At which biaxial strain in the (001) plane does the density of BaAl4 (I4/mmm) reach 3.320 g/cm³, within 0.010 g/cm³? PET-MAD-S 1.6 calculations in UPET are used to find out. Runs are available only at 0, +1.5, +3 and +4.5 %.

We begin at 0 % and obtain 3.450 g/cm³. The current value is too high, and stretching a crystal usually lowers its density. This points to +3 % as the next setting. It gives 3.321 g/cm³. The value falls inside the tolerance, and the search ends here.